At which pressure would the mean nearest-neighbour distance of Rb2Sn2I3Cl3 (Pmmm) come to 3.1035 Å, within 0.0040 Å? We answered this with PET-OMat-S runs in UPET 0.3.1. The available runs covered 0, 0.5, 1 and 2 GPa and no other settings.

At 0 GPa, the first result was 3.1259 Å. 1 GPa came next and gave 3.0813 Å. It was chosen because the value had been too high and pressure usually brings the atoms closer together. From a straight line through the last two points, the target lay at about 0.50 GPa. The run at 0.5 GPa, the nearest setting, gave 3.1027 Å. This met the target: at 0.5 GPa, the result was 3.1027 Å, reached in three runs.